**LaCo2B2 (I4/mmm): which strain along [001] under uniaxial stress gave the volume per atom we were after**

We wanted to find the strain along [001] under uniaxial stress at which LaCo2B2 (I4/mmm) had a volume per atom of 13.423 Å³, give or take 0.010 Å³. For that we ran r2SCAN in the unnamed plane-wave code. Only the settings 0, +1, +2 and +3 % are admissible for the calculations.

We opened with a run at 0 %. It returned 13.193 Å³. Since stretching a crystal usually gives it more volume, and our value was too low, we went to +2 % next. It came out at 13.350 Å³. Going by a straight line through the two latest results, the target sat at roughly +2.9 %. The closest setting on offer was +3 %, which came out at 13.425 Å³. So we had hit the target within the tolerance and stopped.